At which strain along [11-20] under uniaxial stress does the uniaxial stress of Cu3AuSn4 (P-3m1) reach 0.277 GPa, within 0.050 GPa? Calculations with PBEsol in SIESTA 5.4.2 answer this. The available settings are limited to -1, -0.5, +0.5 and +1 %.

The first run is at +1 % and gives 0.525 GPa. So far the value is too high. It is known that more stretching needs more tensile stress. This points to -0.5 % as the next setting. The result is -0.278 GPa. A linear estimate from the last two runs puts the target at about +0.54 %. The closest setting on offer is +0.5 %. It gives 0.282 GPa. This lies within the tolerance. The search ends after three runs.